Among 9 crystals of space group P4/mmm, we searched for one with a volume per atom of 12.28 Å³ to within 0.10 Å³. Each candidate was calculated in turn with CHGNet 0.3.0 as implemented in the chgnet package. Each candidate is listed below with its known mean atomic mass.

| candidate | mean atomic mass (u) |
|---|---|
| HfTiGe2O6 | 46.8 |
| La2CrSnO6 | 54.5 |
| Sr2ZrMnO6 | 41.7 |
| Sr3HfNb2O9 | 51.4 |
| TaPbNO2 | 86.8 |
| SrTiFe2O6 | 34.3 |
| CsGaRu2O6 | 50.1 |
| Pb2SeS | 131.4 |
| TiRh2W | 109.4 |

Among crystals of space group P4/mmm, a higher mean atomic mass mostly goes with a larger volume per atom, according to earlier results. We use this to guide the search.

1. CsGaRu2O6 was calculated first and gave a volume per atom of 13.46 Å³.
2. With the result above the target, we turned to Sr2ZrMnO6, whose mean atomic mass of 41.7 u is lower. It yielded 13.33 Å³.
3. The last result exceeded the target. We therefore moved to a lower mean atomic mass and calculated SrTiFe2O6 (34.3 u), obtaining 11.21 Å³.

The search ended without a match. Given the results so far and the rule that guided the search, the wanted crystal should have a mean atomic mass between 34.3 u and 41.7 u. None of the untried candidates falls within this interval. The closest result was that of Sr2ZrMnO6, at 13.33 Å³.